Which pressure brings the density of Pt3TeSe4S (Cm) to 10.09 g/cm³, within 0.02 g/cm³? Calculations with LDA, done in SIESTA 5.4.2, settle this. Only the settings 0, 1, 2 and 3 GPa can be computed.

Start at 1 GPa. The run gives 9.82 g/cm³. The value so far is too low. Since pressure raises the density, the next setting is 3 GPa. It gives 10.10 g/cm³. The target 10.09 g/cm³ is met within the tolerance. The search ends here. Interpolating between runs, the setting for exactly 10.09 g/cm³ is about 2.93 GPa.